Question: which strain along [111] under uniaxial stress gives Mg3ZnO4 (Pm-3m) a maximum zone-centre phonon frequency without LO shift of 522 cm⁻¹, to within 1 cm⁻¹? Runs with VASP 6.6.1 at the PBEsol level settle it. The possible settings are -1.2, 0, +1.2 and +2.4 %, and no others.

At 0 %, the starting value is 517 cm⁻¹. Since the value is too low and one run leaves the direction open, we test +1.2 % and get 512 cm⁻¹.

A linear estimate from the last two runs puts the target at about −1.2 %, so we run the closest setting, −1.2 %, and get 522 cm⁻¹. The result is within tolerance, which ends the search after three runs.